Which of these 10 crystals that contain oxygen has a band gap of 3.91 eV, to within 0.20 eV? To find out, we calculate the band gap for one candidate at a time, using PBEsol in VASP.

For each candidate, the mean atomic mass is already available. The table below lists it.

| candidate | mean atomic mass (u) |
|---|---|
| SnO (zinc blende) | 67.4 |
| Al2O3 (P1) | 20.4 |
| SrZrO3 (cubic perovskite) | 45.4 |
| MnO2 (R-3m) | 29.0 |
| GdHO2 (P2_1/m) | 47.6 |
| MgO (Amm2) | 20.2 |
| HfO2 (R-3m) | 70.2 |
| PbO2 (fluorite) | 79.7 |
| MnO2 (P6_3/mmc) | 29.0 |
| SnO (Pm) | 67.4 |

Let us use what is already known about crystals that contain oxygen. For these crystals, earlier results show that a higher mean atomic mass mostly comes with a smaller band gap, and this helps us decide which candidate to try. Our first choice is PbO2, and the calculation gives 0.00 eV. Too low. So the next pick has a lower mean atomic mass. MnO2 (R-3m), with 29.0 u, gives 1.86 eV. Too low, so next comes MgO with a lower mean atomic mass of 20.2 u, giving 4.62 eV. If we draw a straight line through the last two results, it reaches the target at a mean atomic mass of roughly 22.5 u. The closest remaining candidate is Al2O3 (20.4 u), which gives 3.94 eV. Because this result is within the tolerance, this crystal is the one we were looking for.